The biaxial strain in the (0001) plane at which the volume per atom of GaIn3Cd2O8 (R-3m) reaches 13.88 Å³, within 0.03 Å³, is sought by calculations with PBE in Quantum ESPRESSO. Calculations are available for -1.6, -0.8, 0, +0.8 and +1.6 % only.

A first run at -0.8 % gives 13.61 Å³.
It is known that stretching a crystal usually gives it more volume. As the current value is too low, 0 % is run next and gives 13.73 Å³.
A linear estimate from the last two runs places the target at about +1.00 %, so the nearest available setting, +0.8 %, is used. It gives 13.86 Å³.
The target of 13.88 Å³ is met within the tolerance, and the search is stopped.

The table below gives every run in the order performed.

```
strain (%)  volume per atom (Å³)
-0.8                       13.61
0                          13.73
0.8                        13.86
```